Which of these 10 crystals of four elements has a maximum zone-centre phonon frequency without LO shift of 455.01 cm⁻¹, within 50.00 cm⁻¹? We find out by calculating one candidate after another with PBEsol+D3(BJ) in SIESTA. Here is the volume per atom of each candidate, known from earlier calculations:

```
candidate   structure  volume per atom (Å³)
ZnCdAsI          P3m1                 27.73
Al2GaSb2As       P3m1                 26.46
CdHgSeS          P3m1                 26.54
BaBiS2F        P4/nmm                 23.61
BaCdC2O6         R-3m                 13.31
BaCaC2O6         R-3m                 13.60
MgHg3Se2S2        R3m                 25.97
Li2CdSnS4       I-42m                 21.42
AlInSbP          Pmm2                 26.46
Zn4CdSe3S2      I-4m2                 22.04
```

Earlier results on crystals of four elements link the two properties. Where the volume per atom is larger, the maximum zone-centre phonon frequency without LO shift is mostly lower, and this guides which candidate to try.

The first crystal calculated is CdHgSeS. Result: 271.07 cm⁻¹. Below target. Next is BaBiS2F, with a smaller volume per atom of 23.61 Å³. Result: 369.68 cm⁻¹. The last two results, on a straight line, point to a volume per atom of about 21.07 Å³. Li2CdSnS4 is closest with 21.42 Å³ and gives 449.61 cm⁻¹. This is the crystal that was sought, with a value matching 455.01 cm⁻¹.